### Which number of layers yields the wanted ionisation energy in GeS (Pnma)

The goal is the number of layers at which GeS (Pnma) has an ionisation energy of 5.104 eV, to within 0.004 eV. Each run uses rev-vdW-DF2 in Quantum ESPRESSO. Runs are possible only at 1, 2, 3 and 4 layers.

Start at 4 layers. This gives 5.096 eV. The result is too low, and the first run sat at the edge of the range. So only one direction is left. Running 3 layers gives 5.097 eV. The value is still short of the target, though moving the right way. The next run, at 2 layers, gives 5.106 eV. Close enough to the target of 5.104 eV. The search ends after three runs.